# Selecting from crystals of space group R3m by minimum direct gap

This search asks which of 13 crystals of space group R3m has a minimum direct gap of 0.38 eV, within 0.08 eV. We calculate the minimum direct gap with LDA in CP2K, one candidate at a time.

Each candidate already has a mean nearest-neighbour distance from earlier calculations. The table collects these values.

| candidate | mean nearest-neighbour distance (Å) |
|---|---|
| GaBSbAs | 2.20 |
| B5Sb2P3 | 1.99 |
| InTe | 2.79 |
| Ga2In3P5 | 2.41 |
| AlSbTeSe2 | 2.72 |
| Sc2Te2Se | 2.74 |
| GaAl3As4 | 2.44 |
| Mg5Te4S | 2.67 |
| ScAlN2 | 1.93 |
| GeBi2Se4 | 2.80 |
| Al2AsP | 2.37 |
| Bi2Te2Se | 3.01 |
| Al3BAs4 | 2.29 |

In earlier results, crystals of space group R3m whose mean nearest-neighbour distance is larger mostly show a minimum direct gap that is smaller. The choice of candidates relies on this.

The first candidate is GaBSbAs, with a minimum direct gap of 0.89 eV. To bring the value down, the next candidate is Al2AsP, with a larger mean nearest-neighbour distance of 2.37 Å. It gives 2.22 eV. Contrary to the rule of thumb, Al2AsP moves the result away from the target, so the mean nearest-neighbour distance does not tell the whole story. Since the value is too high, we move to a larger mean nearest-neighbour distance and calculate Bi2Te2Se (3.01 Å), which yields 0.24 eV. Too low, so we choose GeBi2Se4, whose mean nearest-neighbour distance is smaller at 2.80 Å. Its result is 0.44 eV. The result falls within the tolerance of the target, so this crystal is the one sought, found after four runs.